The biaxial strain in the (0001) plane that gives Sr3P2O8 (R-3m) a chosen volume per atom

At which biaxial strain in the (0001) plane does the volume per atom of Sr3P2O8 (R-3m) come to 12.06 Å³, within 0.02 Å³? Calculations with LDA in VASP 6.6.1 answer this. Runs are possible at -0.8, 0, +0.8 and +1.6 % only.

The first run, at 0 %, gives 12.20 Å³. So far the result is too high, and stretching a crystal usually gives it more volume. The next run therefore uses -0.8 % and yields 12.06 Å³. This meets the target of 12.06 Å³ within the tolerance, so no further run follows.